The aim is to identify, from 13 point defects in crystals that contain arsenic, a crystal whose defect formation energy equals 2.989 eV with a tolerance of 0.100 eV. Candidates are calculated one after another with PET-OMat-S+D3(BJ) in UPET 0.3.1.

For each candidate, the maximum shift of a host atom is already available from earlier calculations and is reported below.

\begin{tabular}{lrrr}
\hline
candidate & crystal structure & defect & max. shift of a host atom (Å) \\
\hline
Ga2AsP & R3m & As-on-Ga antisite (next to 3 As and 1 P), cell of 28 atoms & 0.146 \\
Al2AsP & R3m & Al vacancy (next to 1 As and 3 P), cell of 27 atoms & 0.344 \\
GaInSbAs & Pmm2 & Sb-on-In antisite, cell of 32 atoms & 0.122 \\
AlGa4As5 & R3m & As vacancy (site 4 of 5), cell of 39 atoms & 0.620 \\
Al3Ga3AsP5 & P3m1 & Ga vacancy (site 3 of 3), cell of 35 atoms & 0.467 \\
Ga2In3As2P3 & R3m & Ga vacancy (next to 3 As and 1 P), cell of 29 atoms & 0.259 \\
B6As & R-3m & B-on-As antisite, cell of 28 atoms & 0.264 \\
AlGa2AsP2 & P3m1 & Ga interstitial, cell of 25 atoms & 0.212 \\
BaZnAsF & P4/nmm & Zn vacancy, cell of 31 atoms & 0.137 \\
In5As2P2N & R3m & In vacancy (site 5 of 5), cell of 29 atoms & 0.520 \\
Sr3AsBr3 & Pm-3m & Br-on-As antisite, cell of 28 atoms & 0.144 \\
Ga5BAs6 & Pmm2 & Ga vacancy (site 2 of 3), cell of 23 atoms & 0.327 \\
Al5In2As7 & I-4m2 & Al-on-As antisite (site 4 of 4), cell of 28 atoms & 0.108 \\
\hline
\end{tabular}

Earlier results for point defects in crystals that contain arsenic indicate that those with a larger maximum shift of a host atom mostly also have a higher defect formation energy, and this trend guides the choice of candidates.

1. We begin with the Sb-on-In antisite in GaInSbAs, for which the defect formation energy is 1.352 eV.
2. With the value too low, a larger maximum shift of a host atom is sought, and the Al vacancy in Al2AsP (0.344 Å) is selected. It returns 4.974 eV.
3. A straight line through the last two results places the target at a maximum shift of a host atom of about 0.222 Å. Of the remaining candidates, the Ga interstitial in AlGa2AsP2 (0.212 Å) comes closest and gives 2.929 eV.

The result agrees with 2.989 eV within the tolerance, so this crystal is the one sought.